# Pressure needed to reach a target refractive index at 589 nm with excitons in H4CN2O (Pnma)

Using HSE06+BSE in VASP, we determine at which pressure the refractive index at 589 nm with excitons of H4CN2O (Pnma) comes to 1.769, within 0.005. The crystal structures were relaxed beforehand with HSE06+D3, a different method from the one used for the values here. Keep in mind that runs exist only for 0, 2, 4 and 6 GPa, so the answer must be one of these settings.

The first run, at 0 GPa, gives 1.686.

Run one used an extreme setting and fell short of the target. With only one direction left to try, 4 GPa came next and gave 1.768.

With 1.768 at 4 GPa, the target is met, and we stop after two runs.